My aim is a crystal among 8 crystals of three elements with a volume per atom of 12.62 Å³, give or take 0.60 Å³. I run MACE-MPA-0 calculations in MACE for one candidate after another. The mean atomic mass of each candidate is already known and is listed below.

<table>
<tr><th>candidate</th><th>structure</th><th>mean atomic mass (u)</th></tr>
<tr><td>Mn2Zn3Ni</td><td>P4/mmm</td><td>60.78</td></tr>
<tr><td>AlInAs2</td><td>Pmc2_1</td><td>72.91</td></tr>
<tr><td>BaBiO3</td><td>C2/m</td><td>78.86</td></tr>
<tr><td>Hf2VCo</td><td>P4/mmm</td><td>116.71</td></tr>
<tr><td>NiSn3P4</td><td>I-42m</td><td>67.34</td></tr>
<tr><td>AlSbAs2</td><td>P-4m2</td><td>74.65</td></tr>
<tr><td>Cr2AlB2</td><td>Cmmm</td><td>30.52</td></tr>
<tr><td>Zr2TaC3</td><td>P-3m1</td><td>66.57</td></tr>
</table>

Among crystals of three elements, earlier results show that a higher mean atomic mass mostly goes with a larger volume per atom. I let this guide which candidate to try. I started with AlSbAs2. Its volume per atom comes out as 28.26 Å³. Above target, so the next candidate is Cr2AlB2, with a lower mean atomic mass of 30.52 u. It gives 9.47 Å³. The value is below the target. I therefore chose Zr2TaC3, with its higher mean atomic mass of 66.57 u, and got 12.42 Å³. This crystal is the one that matches the target of 12.62 Å³, so the search is complete.